The question is at which biaxial strain in the (0001) plane the minimum direct gap of AlGaSbAs (P3m1) reaches 0.701 eV, within 0.010 eV. We answer it with HSE06@PBE calculations in GPAW. The structures weren't relaxed again. They had been relaxed with PBE before. The set of possible runs is limited to -1.6, -0.8, 0 and +0.8 %.

At 0 %, the first calculation comes out at 0.743 eV. The result is too high. To find out which direction helps, we make a second run at -1.6 %, which comes out at 0.850 eV. Using a straight line through the two latest runs, we'd expect the target at about +0.63 %. We run the nearest setting, +0.8 %, and get 0.675 eV. Here we run out of settings. The target, 0.701 eV, falls between the results for 0 % and +0.8 %, which sit next to each other in the list, yet both miss the tolerance. The nearest is +0.8 % with 0.675 eV, and a linear estimate between them puts the target at roughly +0.49 %.